Which pressure brings the density of Zr3Hf2O10 (R-3m) to 8.16 g/cm³, within 0.02 g/cm³? PBE calculations in VASP give the answer. Settings are limited to 0, 2.5, 5, 7.5 and 10 GPa.

Starting at 0 GPa gives 7.92 g/cm³. The current result is too low. This points to 2.5 GPa, because pressure raises the density, and the run at 2.5 GPa gives 8.00 g/cm³. From the last two runs, a straight line points to about 7.5 GPa. Running at the nearest setting, 7.5 GPa, gives 8.15 g/cm³. With this result inside the tolerance, the search is complete.